The mean nearest-neighbour distance of AgMo (Cmmm) should come to 2.666 Å (tolerance 0.004 Å). The biaxial strain in the (001) plane is varied, and each setting is calculated with PBEsol in VASP 6.6.1. Runs can be done only at -1.6, -0.8, 0, +0.8 and +1.6 %.

At -1.6 % the result is 2.594 Å. Current value too low. As stretching a crystal usually moves its atoms apart, -0.8 % is the setting to try now. It gives 2.615 Å. Straight-line estimate: +1.14 %. The run at +0.8 %, nearest to it, yields 2.657 Å. Right direction, too short a step. The next run at +1.6 % gives 2.678 Å. Result: no setting found. The target, 2.666 Å, lies between what +0.8 % and +1.6 % give. These two are neighbours and both fall outside the tolerance. Of the two, +0.8 % is closer, at 2.657 Å. A linear estimate places the target near +1.14 %.

Below are the runs, in the order they were done.

| strain (%) | mean nearest-neighbour distance (Å) |
|---|---|
| -1.6 | 2.594 |
| -0.8 | 2.615 |
| 0.8 | 2.657 |
| 1.6 | 2.678 |